## Search over pressure for a chosen minimum direct gap in MgCdTe2 (P3m1)

The question is which pressure gives MgCdTe2 (P3m1) a minimum direct gap of 1.48 eV, within 0.03 eV. It is answered by calculations with PBEsol, carried out in Quantum ESPRESSO. Calculations are available only at the following settings: 0, 2, 4 and 8 GPa.

At 8 GPa, the first run yields 1.73 eV. The search proceeds to 4 GPa and obtains 1.54 eV. This follows from the first run, made at the edge of the range, having returned too high a value, which left only one side to explore.

Drawing a straight line through the last two results gives about 2.7 GPa for the target. The run is made at 2 GPa, the nearest available setting, and yields 1.41 eV. Between the adjacent settings 2 GPa and 4 GPa the result passes through the target of 1.48 eV, but neither value is within the tolerance, so no setting is found. Of the two, 4 GPa comes closest, at 1.54 eV. By linear interpolation the target corresponds to approximately 3.1 GPa.